### Searching crystals of two elements for a given minimum direct gap

Here's a search through 10 crystals of two elements for a minimum direct gap of 1.99 eV (tolerance 0.30 eV). Each minimum direct gap is a PBE0@PBE calculation in GPAW 26.7.0, done one candidate at a time. For the geometries, I used structures that had already been relaxed with PBE, a different method. These are the candidates, along with their mean atomic mass, which is already known:

| candidate | mean atomic mass (u) |
|---|---|
| AlN (wurtzite) | 20.5 |
| SiO2 (rutile) | 20.0 |
| Si7Sn (Pm) | 39.4 |
| In2S3 (R-3c) | 65.2 |
| ZnS (wurtzite) | 48.7 |
| SiO2 (P2_13) | 20.0 |
| Ta2O5 (I4/mmm) | 63.1 |
| SiO2 (P3_221) | 20.0 |
| Si3Ge (Pmn2_1) | 39.2 |
| MgF2 (Pa-3) | 20.8 |

What helps here is that, in earlier results for crystals of two elements, a higher mean atomic mass has mostly come with a smaller minimum direct gap. So the mean atomic mass can guide which one to check.

I started with SiO2 (P2_13), which gives 8.17 eV. That's above the target. Next is ZnS, whose mean atomic mass is higher at 48.7 u, and it gives 3.97 eV. Going by a straight line through the last two results, the target sits at roughly 62.2 u in mean atomic mass. Next is Ta2O5 (63.1 u), the closest match left, at 4.10 eV. Ta2O5 went in the opposite direction to what the mean atomic mass suggested, so the mean atomic mass is only a rough guide. Since the result is above the target, I picked a crystal with a higher mean atomic mass, In2S3 with 65.2 u, and got 1.96 eV. This crystal fits 1.99 eV, which means the search is over after four runs.